Using r2SCAN in VASP, we determine the share of Sc replaced by Y at which Sc3AlInN5 (Imm2) attains a formation energy of -1.506 eV/atom, to within 0.010 eV/atom. We compute this quantity only at 0, 33.3, 66.7 and 100 %.

We start at 100 % and obtain -1.308 eV/atom. The search starts at one end of the range, where the value turns out too high. The remaining settings all lie on one side, and the run with 66.7 % returns -1.367 eV/atom. Since the step points in the right direction but is too small, the next run is at 0 %. It yields -1.513 eV/atom. The result meets the tolerance, and no further runs are needed.